# Search for the strain along [100] under uniaxial stress that gives MgZn3O4 (Amm2) a target band gap

At which strain along [100] under uniaxial stress does MgZn3O4 (Amm2) have a band gap of 1.211 eV? A deviation of up to 0.006 eV is accepted. The search uses PBEsol calculations run in GPAW 26.7.0. Runs are possible only at the following settings: -2, -1, 0, +1 and +2 %.

The first run is made at 0 %. It gives 1.228 eV. This value is too high. One run does not show which way to go. A second run is therefore made at −2 %. It gives 1.170 eV. The last two results define a straight line. It meets the target near −0.6 %. The next run is at −1 %, the nearest available setting, and gives 1.198 eV. The search ends without a match. The target, 1.211 eV, falls between the results for −1 % and 0 %. These two settings are adjacent. Neither lies within the tolerance. The best result is 1.198 eV, obtained with −1 %. Interpolating linearly gives about −0.6 %.